Here, 12 crystals of two elements are candidates for an electron mean free path at 300 K of 36.11 nm, with a tolerance of 0.50 nm. Their electron mean free paths at 300 K are calculated singly with PBEsol, run in the unnamed code, until one fits.

Earlier calculations provide the Fermi velocity of each candidate, as listed below.

```
candidate  structure  mean Fermi velocity (×10⁵ m/s)
TiN        rock salt                             7.4
TiW             Cmmm                             4.2
AgAu3           Cmmm                            11.6
CaSn            Cmcm                             4.2
NiSn       NiAs type                             6.9
NaAu           Fd-3m                             7.5
BaSi2      CdI2 type                             5.9
TiMo3           Immm                             5.2
TiIr3         I4/mmm                             3.9
TiAl        I4_1/amd                             3.1
LiZr       CsCl type                             3.3
Nb2C       CdI2 type                             3.0
```

Earlier results for crystals of two elements show that those with a higher Fermi velocity mostly also have a longer electron mean free path at 300 K, and this guides the choice among the candidates.

1. The first calculation, for BaSi2, yields 8.21 nm.
2. With the value below the target, AgAu3 is chosen for its higher Fermi velocity of 11.6 ×10⁵ m/s. Its result is 35.77 nm.

With this value close to 36.11 nm, the search has found its crystal after two runs.